This section concerns the pressure needed for the mean nearest-neighbour distance of NbCoCu (Imma) to reach 2.4760 Å, within a tolerance of 0.0020 Å. I ran MACE-MPA-0 calculations in MACE at successive settings. Calculations can be carried out only at the following settings: 0, 3, 6 and 12 GPa.

I started the search at 6 GPa, which gave 2.4948 Å.
Given that pressure usually brings the atoms closer together, and that the value so far was too high, the appropriate next setting was 12 GPa. At this setting I found 2.4768 Å.
This is close enough to 2.4760 Å to fall within the tolerance, so no further runs were needed.